Out of 13 crystals of space group P4/mmm, we want the one with a density of 11.33 g/cm³, within 0.40 g/cm³. Calculations use LDA in VASP 6.6.1 and treat one candidate at a time.

The following table gives the known mean atomic mass of each candidate.

| candidate | mean atomic mass (u) |
|---|---|
| B | 10.81 |
| ZrHg | 145.91 |
| LuBi2ClO4 | 86.55 |
| Be | 9.01 |
| AuRe | 191.59 |
| NaScSe2 | 56.47 |
| Zr3Ag | 95.39 |
| Hf2Sb | 159.58 |
| K2Pd | 61.54 |
| ZnBi | 137.18 |
| ZrB | 51.02 |
| FeSi2 | 37.34 |
| Ba2YCu3O6 | 54.18 |

In earlier work on crystals of space group P4/mmm, crystals with a higher mean atomic mass mostly had a higher density. We rely on this trend, within crystals of space group P4/mmm, to pick the next candidate.

1. The first calculation, for ZrB, gives 5.23 g/cm³.
2. With the value too low, the next choice is ZnBi, which has a higher mean atomic mass of 137.18 u and gives 10.19 g/cm³.
3. From the last two results, a linear estimate gives a mean atomic mass of about 156.98 u. Among the crystals not yet calculated, Hf2Sb is closest with 159.58 u. Its result is 11.11 g/cm³.

This is the crystal that meets the target of 11.33 g/cm³, so the search is complete.